## Finding the strain along [100] under uniaxial stress at which TaNbV2N4 (Pm) reaches a set uniaxial stress

Problem: at which strain along [100] under uniaxial stress does the uniaxial stress of TaNbV2N4 (Pm) reach 4.129 GPa, within 0.800 GPa? Calculations with PET-OMat-S in UPET answer this. At settings other than -1.5, -0.75, +0.75 and +1.5 %, no runs are possible.

The first run, at −0.75 %, gives −4.327 GPa. So far the result is too low, and more stretching needs more tensile stress. This points to +0.75 % as the next setting. It gives 3.713 GPa. Since this lies within the tolerance of the target value, no further runs are needed.